The goal is a density of 5.21 g/cm³, within 0.01 g/cm³, for SiSn2C (P3m1). The setting to adjust is the strain along [0001] under uniaxial stress, and each run uses PBE in VASP 6.6.1. For this exercise, the available settings are limited to -1.2, 0, +1.2 and +2.4 %.

A first calculation at 0 % yields 5.25 g/cm³. So far the result is too high, and it is known that stretching a crystal usually lowers its density. The search therefore continues with +2.4 % and obtains 5.18 g/cm³. Drawing a straight line through the last two results gives an estimate of about +1.4 %. We run at +1.2 %, the nearest available setting, and get 5.21 g/cm³. The target of 5.21 g/cm³ is now met within the tolerance, and the search is complete.